Which of 10 chlorine-doped crystals has a change in volume per atom of 5.256 %, within 0.200 %? The change in volume per atom is calculated with r2SCAN in the unnamed code, one candidate at a time. Values of distance to the site's neighbours, known from earlier calculations, are as follows for each candidate.

```
candidate,crystal structure,defect,mean distance to neighbours (Å)
MgBi2O6,P4_2/mnm,"Cl-doped, cell of 36 atoms",2.4806
SrGa2Te2Se2,Cccm,"Cl-doped, cell of 28 atoms",2.8931
Bi2Se,P-3m1,"Cl-doped, cell of 36 atoms",3.3055
GaAgSe2,I-42d,"Cl-doped, cell of 32 atoms",2.7428
HfGeSe,P4/nmm,"Cl-doped, cell of 48 atoms",2.8755
InBO3,R-3c,"Cl-doped, cell of 40 atoms",1.8520
YScSiO5,C2,"Cl-doped, cell of 32 atoms",2.1339
MgZnO2,R-3m,"Cl-doped, cell of 28 atoms",2.4177
PbO2,Pa-3,"Cl-doped, cell of 24 atoms",2.6076
TiC,rock salt,"Cl-doped, cell of 54 atoms",2.3635
```

For chlorine-doped crystals, earlier results suggest that a larger distance to the site's neighbours usually comes with a smaller change in volume per atom, so the choice follows that trend. For Cl-doped HfGeSe, chosen first, the result is −0.047 %. The result is below the target. The next candidate should have a smaller distance to the site's neighbours, and Cl-doped YScSiO5 (distance to the site's neighbours 2.1339 Å) gives 2.547 %. The value is too low. Moving to a smaller distance to the site's neighbours, we calculate Cl-doped InBO3, whose distance to the site's neighbours is 1.8520 Å, and obtain 5.298 %. This matches the target of 5.256 % within the tolerance. The crystal sought has been found.